Reaching a chosen volume per atom in SrTiO3 (I4/mcm) by adjusting strain along [100] under uniaxial stress

For SrTiO3 (I4/mcm), we search for the strain along [100] under uniaxial stress that yields a volume per atom of 11.973 Å³, allowing a deviation of 0.010 Å³. Each trial is a calculation with PET-MAD-S 1.6 in UPET. Runs can be made at -1, 0, +1 and +2 %, but not at values in between or beyond these.

The first run, at 0 %, gives 11.909 Å³.

The result up to this point is too low. It is known that stretching a crystal usually gives it more volume, so the setting has to be shifted accordingly, and with +1 % the calculation gives 11.975 Å³.

With this result inside the tolerance, the search stops, having taken two runs in total.

The runs, interpolated, put the setting for exactly 11.973 Å³ at approximately +0.97 %.